### Using the pressure to bring the density of ZrHf3O8 (R-3m) to a wanted value

The task in this exercise is to find the pressure that brings the density of ZrHf3O8 (R-3m) to 10.08 g/cm³, to within 0.03 g/cm³, using r2SCAN as implemented in VASP. Calculations are available only at the following settings: 0, 5, 10 and 15 GPa.

We begin at 5 GPa and obtain 9.92 g/cm³. Recall that pressure raises the density. The value so far being too low, the next run takes 10 GPa, and the result is 10.08 g/cm³. With this result inside the tolerance, the search ends after two runs.